To locate the biaxial strain in the (0001) plane at which BaNaVF6 (P312) attains an in-plane stress of 0.297 GPa within 0.060 GPa, we performed PBEsol calculations in GPAW at several settings. Runs are available at -1, -0.5, +0.5 and +1 % and at no other setting.

We begin at -1 %, where the calculation yields -0.643 GPa. As the current result is too low and more stretching needs more tensile stress, the search continues on the side this indicates, with +0.5 %. That run gives 0.305 GPa. This lies within the tolerance around the target of 0.297 GPa, so the search ends here after two runs.